Selecting from point defects in crystals that contain oxygen by change in volume per atom

The task: find one of 15 point defects in crystals that contain oxygen whose change in volume per atom is 5.27 %, within 0.20 %. We calculate candidates one by one with PBEsol in VASP 6.6.1. The table below shows the distance to the site's neighbours for each candidate, taken from earlier calculations.

| candidate | crystal structure | defect | mean distance to neighbours (Å) |
|---|---|---|---|
| TiO2 | I4_1/amd | Ga-doped, cell of 30 atoms | 1.97 |
| HfTi3O8 | Cmmm | 12.5% N | 2.04 |
| RuO2 | P4_2/mnm | Sn-doped, cell of 24 atoms | 2.06 |
| Zr2HfTiO8 | I-4 | V-doped, cell of 48 atoms | 1.82 |
| MgO2 | R-3m | Li-doped, cell of 24 atoms | 2.10 |
| MgTi2CdO6 | R3 | Ta-doped, cell of 40 atoms | 2.00 |
| RhO2 | rutile | 6.25% F | 2.05 |
| MgZnAl4O8 | F-43m | Sn-doped, cell of 28 atoms | 2.17 |
| ZrTiO4 | Pmma | 25% Nb | 2.00 |
| Zr3HfO8 | P-4m2 | Nb-doped, cell of 48 atoms | 2.00 |
| Y2Si2O7 | C2/m | Bi-doped, cell of 33 atoms | 2.08 |
| HfSiO4 | I4_1/amd | 16.7% Al | 1.73 |
| ZrHf3O8 | P-42m | Ti-doped, cell of 24 atoms | 1.88 |
| MgZnSiO4 | I2_12_12_1 | Ga-doped, cell of 28 atoms | 1.96 |
| Ba2TaAlO6 | P4/mmm | Zn-doped, cell of 40 atoms | 2.16 |

Earlier data on point defects in crystals that contain oxygen show a trend. Those with a larger distance to the site's neighbours mostly also have a larger change in volume per atom. We let this trend guide the search. Candidate one is HfTi3O8 with 12.5% N. The calculation gives 2.12 %. The result lies below the target. The next candidate needs a larger distance to the site's neighbours. We take Sn-doped MgZnAl4O8 (2.17 Å) and get 5.41 %. So this crystal is the one we want. The search ends.